## Finding a target minimum direct gap among crystals that contain boron

We now ask which of 8 crystals that contain boron has a minimum direct gap of 1.086 eV, within 0.100 eV. The minimum direct gap is calculated with LDA in GPAW, one candidate at a time. The crystal structures used here had been relaxed beforehand with HSE06. We already know the mean atomic mass of each crystal, and the table gives these values.

```
candidate  structure  mean atomic mass (u)
AgBF4           Cmcm                 32.45
AlBPN           P3m1                 20.69
Li2InBS4         I-4                 33.47
GaBN2          P-4m2                 27.14
NaBF4           Cmcm                 18.30
InCu2BS4         I-4                 47.62
AlB2N3         P-4m2                 15.10
B2SbAs            Cm                 54.58
```

The choice is guided by what earlier results show for crystals that contain boron. Within this group, a higher mean atomic mass mostly comes with a smaller minimum direct gap. The first candidate is AlB2N3, and its minimum direct gap comes out as 3.272 eV. This is too high, so we turn to a crystal with a higher mean atomic mass: AgBF4, whose mean atomic mass is 32.45 u. It gives 2.947 eV. Since the value is too high, the next candidate should have a higher mean atomic mass. We take InCu2BS4, with 47.62 u, which gives 1.122 eV. With this, the target of 1.086 eV is met, and the search among the crystals ends.